The question is which pressure gives SnAsF (half-Heusler) a mean nearest-neighbour distance of 2.6966 Å, within 0.0030 Å. It was answered by calculations with PBE in Quantum ESPRESSO. Bear in mind that we can only look at 0, 1.5, 3 and 6 GPa, since those are the settings for which runs can be done here.

The first run, at 6 GPa, gives 2.6334 Å.

The value so far is too low. Since pressure usually brings the atoms closer together, the next setting to try is 1.5 GPa, which gives 2.6792 Å.

A straight-line estimate through the last two runs lands at about -0.2 GPa. Since 0 GPa is the nearest available setting, that was run next, giving 2.6975 Å.

That meets the target within the tolerance, which ends the search after three runs.